### Choice of a crystal among crystals of the Cu3Au type by minimum optical phonon frequency

Which of 10 crystals of the Cu3Au type has a minimum optical phonon frequency of 229.57 cm⁻¹, within 3.00 cm⁻¹? The minimum optical phonon frequency is calculated with r2SCAN in VASP 6.6.1, one candidate at a time. From earlier calculations, the candidates have the following values of mean nearest-neighbour distance:

```
candidate  mean nearest-neighbour distance (Å)
TaW3                                      2.88
TaRh3                                     2.74
YIn3                                      3.26
Fe3Si                                     2.54
TaCo3                                     2.55
YPb3                                      3.44
TaIr3                                     2.76
MgTi3                                     2.94
InAg3                                     2.96
AuPd3                                     2.80
```

For crystals of the Cu3Au type, earlier results link a larger mean nearest-neighbour distance to a lower minimum optical phonon frequency in most cases. The choice of the next candidate follows this trend.

Starting with TaCo3, the result is 176.07 cm⁻¹. The value is too low. With a smaller mean nearest-neighbour distance of 2.54 Å, Fe3Si is next and gives 228.27 cm⁻¹. The result lies within the tolerance, so this crystal is the one sought. The search took two runs.